Selection from crystals that contain gallium by longitudinal speed of sound

Here the question is which of 11 crystals that contain gallium reaches a longitudinal speed of sound of 7.607 km/s within 0.100 km/s, answered by calculating one candidate at a time with PET-MAD-S 1.6 in UPET. The table that follows gives the mean atomic mass of each candidate, known in advance.

| candidate | structure | mean atomic mass (u) |
|---|---|---|
| AlGaCu2SeS3 | P1 | 49.9 |
| Ga2TeSe2 | I4_1md | 85.0 |
| Ga5SbAsP3 | R3m | 63.8 |
| GaBAsP | Pmm2 | 46.6 |
| AlGaIn2N4 | Pm | 47.8 |
| GaAgTeSe | P3m1 | 96.0 |
| Ga2InAsN2 | Imm2 | 59.5 |
| Al2GaBi2P | Imm2 | 95.4 |
| HfZn3Ga3 | R-3m | 83.4 |
| Al4Ga2Sb5As | Cm | 77.6 |
| AlGa4BN6 | P3m1 | 33.4 |

Among crystals that contain gallium, a higher mean atomic mass has mostly gone with a lower longitudinal speed of sound in earlier results, and the choice of candidates follows this trend.

1. For Al2GaBi2P, the first candidate, the result is 3.976 km/s.
2. Below target. Next is GaBAsP, chosen for its lower mean atomic mass (46.6 u), with the result 6.652 km/s.
3. Since the value falls short, a candidate with a lower mean atomic mass comes next. That is AlGa4BN6 (33.4 u), which gives 7.588 km/s.

The search thus ends with this crystal, which meets the target within the tolerance.